The target is a mean nearest-neighbour distance of 2.5845 Å for GeSnSe4 (single layer), with a tolerance of 0.0010 Å. The setting to be varied is the biaxial strain in its plane. All runs use LDA in GPAW. Only the settings 0, +0.8, +1.6 and +2.4 % can be computed. Values between them are not available.

The first setting is 0 %. It gives 2.5692 Å.

The current value is too low. We recall that stretching a crystal usually moves its atoms apart. This points to +1.6 % as the next setting, and the calculation gives 2.5844 Å.

This is within the tolerance. No further run is needed.